# Search over pressure for a wanted density in AuSbS2 (C2/m)

Runs with PBE in VASP 6.6.1 are to find the pressure at which the density of AuSbS2 (C2/m) is 7.44 g/cm³, within 0.03 g/cm³. Settings other than 0, 1, 2 and 4 GPa cannot be run.

Start at 0 GPa, giving 7.22 g/cm³. Because pressure raises the density and the current value is too low, 2 GPa is tried next. It gives 7.53 g/cm³. A straight line through the last two results points to about 1.4 GPa. 1 GPa is the nearest setting and gives 7.39 g/cm³. The search ends with no setting in tolerance. The results for the neighbouring settings 1 GPa and 2 GPa bracket the target of 7.44 g/cm³. 1 GPa comes closest, at 7.39 g/cm³. Interpolating linearly between them gives about 1.4 GPa.

Below is every run from this text, in run order.

```
pressure (GPa),density (g/cm³)
0,7.22
2,7.53
1,7.39
```